Reaching a target film height in CoCl2 (single layer) by varying the biaxial strain in its plane

Goal: a film height of 2.59 Å for CoCl2 (single layer), within 0.01 Å, by choosing the biaxial strain in its plane. Method: MACE-MPA-0, run in MACE. Runs are available only at 0, +1.2, +2.4 and +3.6 %.

First run: at 0 %, the result is 2.62 Å. The search starts at the edge of the range of settings. That first value is already too high. So every remaining candidate lies on one side. Next comes +1.2 %. The result is 2.59 Å. The result is close enough to 2.59 Å. The search is complete after two runs.